You wanted to know which of the 10 crystals that contain germanium has a density of 4.44 g/cm³, within 0.20 g/cm³. Since the density has to be calculated for one candidate at a time, I ran them one after another with optB88-vdW in VASP 6.6.1.

The mean atomic mass, which did not need calculating, is given for each candidate in the table below.

| candidate | structure | mean atomic mass (u) |
|---|---|---|
| SiGe | R3 | 50.4 |
| MoGe | P2_13 | 84.3 |
| SiGeSn | P3m1 | 73.1 |
| HfW2Si3Ge3 | I4mm | 94.3 |
| GeBiSbS4 | I-4m2 | 75.9 |
| PdIrGe2 | Pmc2_1 | 111.0 |
| GeS | Pnma | 52.3 |
| GeSiC2 | R3m | 31.2 |
| CoW2Si3Ge3 | I4mm | 81.0 |
| Ti2PdPtGe2 | P-4m2 | 90.4 |

The choice was guided by earlier results for crystals that contain germanium, where those with a higher mean atomic mass mostly also have a higher density.

To begin with I took Ti2PdPtGe2, which gave 8.43 g/cm³. That is too high, so next I took a crystal with a lower mean atomic mass: GeS, whose mean atomic mass is 52.3 u. It gave 4.00 g/cm³. To bring the value up, the next candidate needed a higher mean atomic mass, so I took SiGeSn (73.1 u), which gave 4.53 g/cm³. This is therefore the crystal the search was meant to find, reached after three runs.